One at a time, candidates from 15 crystals that contain arsenic are calculated with PBE0 in VASP 6.6.1 until one shows a band gap of 2.4 eV, within 0.2 eV. Relaxation of the crystal structures had been done with LDA before the present calculations.

The search can draw on the mean atomic mass of each candidate, already known and given in the table below.

| candidate | mean atomic mass (u) |
|---|---|
| Al6SbAs3N2 (P3m1) | 45 |
| Ga3AsP2 (P3m1) | 58 |
| Ga3As2P (P3m1) | 65 |
| GaInAs2 (P-4m2) | 84 |
| Al4Sb2AsP (I-4) | 57 |
| Al3AsP2 (P3m1) | 36 |
| VCd2AsO7 (C2/m) | 42 |
| VCd2AsO7 (Cm) | 42 |
| GaInAs2 (P3m1) | 84 |
| AlIn4As2P3 (Cm) | 73 |
| Al2InBAs4 (Pm) | 60 |
| Ga2InAs3 (Imm2) | 80 |
| Ga3SbAs2 (P3m1) | 80 |
| In3AsP2 (P3m1) | 80 |
| InAs (wurtzite) | 95 |

Previous results for crystals that contain arsenic show mean atomic mass and band gap mostly moving in opposite directions, those with a higher mean atomic mass having a smaller band gap. This guides the selection. The search starts with GaInAs2 (P3m1), which gives 1.5 eV. Since the value is too low, AlIn4As2P3 is chosen next for its lower mean atomic mass of 73 u. It yields 2.1 eV. A straight line through the last two results puts the target at a mean atomic mass of about 68 u. Among the crystals left, Ga3As2P comes nearest, with 65 u, and it gives 2.6 eV. It is thus the crystal that was looked for.